The task is to find which of 11 crystals that contain tungsten has a density of states near the Fermi level of 0.70 states/eV per atom, within 0.02 states/eV per atom. We shall calculate the density of states near the Fermi level with r2SCAN in the unnamed plane-wave code, taking one candidate after another. Note for beginners: the structures were not relaxed with the same method. That step was done beforehand with PBEsol.

The table below lists the mean atomic mass of each candidate, which is already known.

| candidate | structure | mean atomic mass (u) |
|---|---|---|
| WMo2 | C2/m | 125 |
| AgW2 | CdI2 type | 159 |
| Ta2WMoN4 | Cm | 87 |
| CoW | R-3m | 121 |
| PtW | R-3m | 189 |
| Ta2W3CN4 | Amm2 | 98 |
| CuW | R-3m | 124 |
| Co3W3Si2GeSn | Pm | 98 |
| WGeO5 | Amm2 | 48 |
| Ti2WMoSi4 | Pmm2 | 61 |
| TiWSi2Ge2 | F222 | 72 |

Among crystals that contain tungsten, a higher mean atomic mass has mostly gone with a higher density of states near the Fermi level in earlier results, and this helps us decide what to try next.

We start with Ta2WMoN4, whose density of states near the Fermi level comes out as 0.65 states/eV per atom. Too low. Following the rule of thumb, we move to a higher mean atomic mass and try Ta2W3CN4 (98 u), which gives 0.32 states/eV per atom. This time the rule of thumb fails: Ta2W3CN4 is further from the target than before. So mean atomic mass is not all that counts, and we keep going. Since the value is too low, we look for a higher mean atomic mass. PtW has 189 u, and its result is 0.80 states/eV per atom. Fitting a straight line to the last two results, we expect the target near a mean atomic mass of 170 u. We try AgW2, the nearest remaining candidate at 159 u, and get 0.69 states/eV per atom. That is close enough to the target of 0.70 states/eV per atom, so the search ends with this crystal.